**A screen of films that contain aluminium for a chosen band gap**

The search covers 10 films that contain aluminium. Target: a band gap of 0.55 eV, within 0.10 eV. Each run is one r2SCAN calculation in the unnamed code for one candidate.

Here is the mean nearest-neighbour distance for each candidate, taken from earlier calculations.

```json
[
  {"candidate": "AlBN2(11-20)", "crystal structure": "P3m1", "film": "5.7 Å", "mean nearest-neighbour distance (Å)": 1.576},
  {"candidate": "Al2Au(111)", "crystal structure": "antifluorite", "film": "3.5 Å", "mean nearest-neighbour distance (Å)": 2.510},
  {"candidate": "Al2PN(11-20)", "crystal structure": "P3m1", "film": "7.0 Å", "mean nearest-neighbour distance (Å)": 1.956},
  {"candidate": "AlAgO2(10-10)", "crystal structure": "P6_3/mmc", "film": "10.0 Å", "mean nearest-neighbour distance (Å)": 1.934},
  {"candidate": "TiAlRu2(110)", "crystal structure": "P4/mmm", "film": "8.5 Å", "mean nearest-neighbour distance (Å)": 2.574},
  {"candidate": "ZnAl4As4Se(11-20)", "crystal structure": "R3m", "film": "6.0 Å", "mean nearest-neighbour distance (Å)": 2.410},
  {"candidate": "Al2InN3(11-20)", "crystal structure": "–", "film": "10 Å, In at the surface", "mean nearest-neighbour distance (Å)": 1.894},
  {"candidate": "NaAlO2(11-20)", "crystal structure": "R-3m", "film": "5.7 Å", "mean nearest-neighbour distance (Å)": 1.926},
  {"candidate": "Zr2Al(101)", "crystal structure": "I4/mcm", "film": "16.9 Å", "mean nearest-neighbour distance (Å)": 2.825},
  {"candidate": "Al5CoRu4(110)", "crystal structure": "P4/mmm", "film": "4.2 Å", "mean nearest-neighbour distance (Å)": 2.502}
]
```

In films that contain aluminium, mean nearest-neighbour distance and band gap mostly move in opposite directions: a larger mean nearest-neighbour distance goes with a smaller band gap. Earlier results show this, and we use it here.

The first candidate is AlAgO2(10-10). Its band gap comes out at 1.51 eV. Since the result is too high, we choose a crystal with a larger mean nearest-neighbour distance. This is ZnAl4As4Se(11-20), at 2.410 Å. Its result is 0.72 eV. A straight line through the last two results reaches the target at a mean nearest-neighbour distance near 2.512 Å. The closest candidate still left is Al2Au(111) (2.510 Å), which gives 0.00 eV. A straight line through the last two results puts the target at a mean nearest-neighbour distance of about 2.434 Å. Of the remaining candidates, Al5CoRu4(110) comes nearest (2.502 Å). It gives 0.00 eV. Result: no match. By the search rule and the data so far, the mean nearest-neighbour distance should lie between 2.410 Å and 2.502 Å. The remaining candidates all fall outside this range. Closest result: ZnAl4As4Se(11-20), with 0.72 eV.